Using LDA in Elk 10.4.9, I calculate the density of states near the Fermi level of one candidate at a time until one of 12 crystals of space group P6/mmm reaches 0.67 states/eV per atom, within 0.03 states/eV per atom. The crystal structures used here had already been relaxed with PBEsol. The mean atomic mass of each candidate is already known and is listed below.

```
candidate	mean atomic mass (u)
Ti	47.9
LaHg2	180.0
ZrB2	37.6
YSi2	48.4
CaPt5	169.2
YPt5	177.4
LaRu3Si2	83.0
TaB2	67.5
CaCu5	59.6
TiB2	23.2
LuPt5	191.7
YB2	36.8
```

Earlier results on crystals of space group P6/mmm link a higher mean atomic mass to a higher density of states near the Fermi level in most cases, and I rely on that when picking candidates. The first candidate is ZrB2. Its density of states near the Fermi level comes out as 0.10 states/eV per atom. Too low, so the next candidate should have a higher mean atomic mass. I pick CaPt5, with 169.2 u, which gives 0.58 states/eV per atom. The result lies below the target. Next I take LuPt5, with a higher mean atomic mass of 191.7 u, and obtain 0.73 states/eV per atom. If I draw a straight line through the last two results, the target falls at a mean atomic mass of about 182.7 u. The closest remaining candidate is LaHg2, at 180.0 u, and it yields 0.67 states/eV per atom. With this crystal I have found the one with 0.67 states/eV per atom, after four runs in all.